### Finding a crystal with a set formation energy among crystals of space group Pmm2

Among 12 crystals of space group Pmm2, one with a formation energy of −1.213 eV/atom is sought. The tolerance is 0.050 eV/atom. Calculations use PBEsol in GPAW 26.7.0 and cover one candidate per run. Known mean atomic masses of the candidates:

```
candidate       mean atomic mass (u)
Nb4Zn2Al6AgSi3                    54
Zn3AsP                            60
CuIrWMo                          134
AlBSbAs                           59
PtRuW2                           166
TiNbSi2                           49
In4SbAsP2                         90
YSc3In2N6                         45
Ca2ScTaO6                         40
Fe2CoNiB4                         34
Mg2Hg2Te3S                       108
Fe5Ni4AgPt2                       84
```

Earlier results for crystals of space group Pmm2 show a trend. Those with a higher mean atomic mass mostly have a higher formation energy. This guides the choice of candidates. First, Ca2ScTaO6 is tried. Its formation energy is −3.135 eV/atom. Too low. The next pick is CuIrWMo, whose mean atomic mass is higher, at 134 u. It gives −0.027 eV/atom. A linear estimate from the last two results gives a mean atomic mass of about 98 u. The closest remaining candidate is In4SbAsP2, with 90 u. Its result is −0.153 eV/atom. Too high. The next pick is YSc3In2N6, whose mean atomic mass is lower, at 45 u. It gives −1.243 eV/atom. The tolerance is met. This crystal is the result of the search.